The task is to find a crystal with an ionisation energy of 6.6 eV, within 0.1 eV, among 11 films with (010) faces. Each candidate is calculated separately with PBEsol in CP2K. The calculations start from structures relaxed with another method, r2SCAN.

For each candidate, the band gap is already known from previous calculations. The table below shows these values.

```
candidate,crystal structure,film,band gap (eV)
KClO3(010),P2_1/m,11.2 Å,5.115
AlGa2In2P5(010),Cm,7.9 Å,1.279
ScTaO4(010),P-1,15.3 Å,2.749
KSeCN(010),Pbcm,13.4 Å,3.601
YScN2(010),C2/m,9.9 Å,0.594
CsO(010),Immm,9.5 Å,0.781
TaNbO5(010),P2_1/m,3.8 Å,2.682
CuAgS(010),Pnma,7.9 Å,1.552
TaVO5(010),P2_1/m,7.4 Å,1.639
HgP4(010),P2_1/c,10.4 Å,0.429
Na3In2CoO6(010),C2/m,9.4 Å,0.488
```

In earlier results for films with (010) faces, the band gap and the ionisation energy mostly rise together, so a larger band gap points to a higher ionisation energy. This rule informs the choice.

For TaNbO5(010), the first candidate, the calculation yields 6.8 eV.

The result exceeds the target. We therefore turn to TaVO5(010), whose band gap of 1.639 eV is smaller. Its value is 6.7 eV.

This meets the target of 6.6 eV within the tolerance. The crystal sought has been found after two runs.